Among 9 crystals of space group F-43m, one with a maximum zone-centre phonon frequency without LO shift of 883.83 cm⁻¹, to within 20.00 cm⁻¹, is sought. Each candidate is calculated in turn with GFN1-xTB in tblite. The following values of bulk modulus come from earlier calculations on the candidates.

```
candidate  bulk modulus (GPa)
Si7PbC8                191.54
Al2AsP                  68.93
ZrSi5N8                214.61
LiZr4CuS8               70.59
HfSi5N8                207.44
Si7SnC8                197.57
MgZnGa4O8               96.44
TiSi4GeN8              197.97
Si4GePbN8              187.97
```

Earlier results for crystals of space group F-43m show that those with a higher bulk modulus mostly have a higher maximum zone-centre phonon frequency without LO shift. This trend guided the choice of candidates. MgZnGa4O8 comes first and gives a maximum zone-centre phonon frequency without LO shift of 522.89 cm⁻¹. With the value too low, the next candidate is ZrSi5N8, with a higher bulk modulus (214.61 GPa). It yields 888.53 cm⁻¹. The crystal matches the target of 883.83 cm⁻¹. The search ends after two runs.